At which pressure does the mean nearest-neighbour distance of AlTlAs2 (P4/mmm) come to 2.7798 Å, within 0.0020 Å? We answer this with r2SCAN calculations in VASP. Calculations are available only at 0, 1.5, 3 and 4.5 GPa.

The calculation at 0 GPa, the starting point, gives 2.7946 Å.

It is known that pressure usually brings the atoms closer together. As the result was too high, the search moved to 1.5 GPa and obtained 2.7805 Å.

The target of 2.7798 Å is thus met within the tolerance, and the search stops here.